The task is to find the pressure at which Zr3WMo2N6 (P3m1) has a lattice parameter c of 17.34 Å, within 0.01 Å. Calculations with PBE, run in VASP, provide the answer. The available runs cover 0, 5, 10, 15 and 20 GPa and nothing in between.

The first run, at 5 GPa, gives 17.28 Å.

It is known that pressure usually shortens the lattice parameters. With the current value too low, the search moves to 0 GPa and obtains 17.34 Å. The value meets the target of 17.34 Å within the tolerance. The search is complete after two runs.